## Tuning the electron affinity of MgO (rock salt) by thickness of a film with (001) faces

To find out which thickness of a film with (001) faces brought the electron affinity of MgO (rock salt) to 1.63 eV (within 0.01 eV), I did a series of calculations in ABINIT 10.8.3 with PBE. I was limited to runs at 4.2, 8.5, 12.7 and 17 Å, so no intermediate settings were tried.

I started at 4.2 Å, which gave 1.98 eV.

The result from the first run, made at an end setting, was too high. Because no setting existed past that end, the search could only continue in one direction, and 12.7 Å gave 1.63 eV.

Since that was close enough to 1.63 eV, no further runs were needed.